This page tracks a search through 9 crystals of three elements for an elastic constant C44 of 28.0 GPa within 2.0 GPa, with each candidate calculated separately in MACE at the MACE-MPA-0 level. We start from the volume per atom of each candidate, which earlier calculations provide, as shown in the following table.

\begin{tabular}{lr}
\hline
candidate & volume per atom (Å³) \\
\hline
Ti3W2Si3 (P6\_3/mcm) & 15.28 \\
MgTi2Ga (I-4m2) & 17.48 \\
K5Sr2P3 (Fmmm) & 33.00 \\
SnSiO4 (P-42\_1m) & 10.17 \\
ScGe4Sn3 (Pm-3m) & 23.67 \\
MgGeAs2 (I-42d) & 25.64 \\
Hf5SnN8 (R-3m) & 13.23 \\
CdGeP2 (I-42d) & 23.20 \\
TaCr2W2 (I4/mmm) & 14.88 \\
\hline
\end{tabular}

Among crystals of three elements, a larger volume per atom has mostly gone together with a lower elastic constant C44 in earlier results. We use this to choose the next candidate.

1. The first candidate is ScGe4Sn3, and its elastic constant C44 comes out as 2.4 GPa.
2. Below target. A candidate with a smaller volume per atom is taken: Ti3W2Si3, volume per atom = 15.28 Å³, giving 74.0 GPa.
3. The linear estimate from the last two results is a volume per atom of about 20.67 Å³, so we take CdGeP2, whose volume per atom of 23.20 Å³ is nearest among those left. It gives 29.6 GPa.

This crystal meets the tolerance, and the search closes after three runs.